**Finding the strain along [0001] under uniaxial stress that gives MoSi4C5 (P3m1) its wanted volume per atom**

At which strain along [0001] under uniaxial stress does the volume per atom of MoSi4C5 (P3m1) reach 11.171 Å³, within 0.010 Å³? Calculations with MACE-MPA-0 in MACE 0.3.16 answer this. The available runs use -1.5, 0, +1.5 and +3 %, and nothing lies in between.

The first run, at +1.5 %, gives 11.066 Å³. The current result is too low. Since stretching a crystal usually gives it more volume, the next run moves to +3 %, which gives 11.171 Å³. This lies within the tolerance, so the search stops after two runs.